This study searches for the strain along [001] under uniaxial stress that brings the maximum zone-centre phonon frequency without LO shift of GaAlN2 (P4/mmm) to 685.3 cm⁻¹, to within 3.0 cm⁻¹, using PBEsol calculations in VASP. Runs can be performed at -3, -2, -1 and 0 %, and at no settings in between.

The first run, at 0 %, gives 641.5 cm⁻¹. The opening run sat at one end of the available settings, and the value it produced was too low. The remaining candidates all lie on one side, so -1 % comes next. Its result is 661.5 cm⁻¹. A straight line through the last two runs reaches the target at about -2.2 %. The nearest available setting is -2 %, which gives 683.7 cm⁻¹. The result lies within the tolerance, and the search is complete after three runs.